### Screening crystals of space group P6/mmm for one particular density

Which of 9 crystals of space group P6/mmm has a density of 8.09 g/cm³, within 0.30 g/cm³? The density is calculated with PBEsol in GPAW, one candidate at a time.

The following table lists the known mean atomic mass of each candidate:

| candidate | mean atomic mass (u) |
|---|---|
| LuYIr6B4 | 121.7 |
| AuC6 | 38.4 |
| NaAu5 | 168.0 |
| SrNi5 | 63.5 |
| Cd | 112.4 |
| SrPt5 | 177.2 |
| NaLaAg10 | 103.4 |
| YNi5 | 63.7 |
| SrPd5 | 103.3 |

Past calculations on crystals of space group P6/mmm point to a trend. A higher mean atomic mass mostly comes with a higher density. This guides the choice of candidates.

The first calculation is for LuYIr6B4. It yields 15.41 g/cm³.

This is above the target. A candidate with a lower mean atomic mass should help, and SrNi5 has one, at 63.5 u. Its result is 7.60 g/cm³.

Following a straight line through the last two points leads to a mean atomic mass of about 67.2 u. Among the remaining crystals, YNi5 is closest, at 63.7 u. It yields 8.12 g/cm³.

That result is close enough to the target of 8.09 g/cm³. The search ends with this crystal.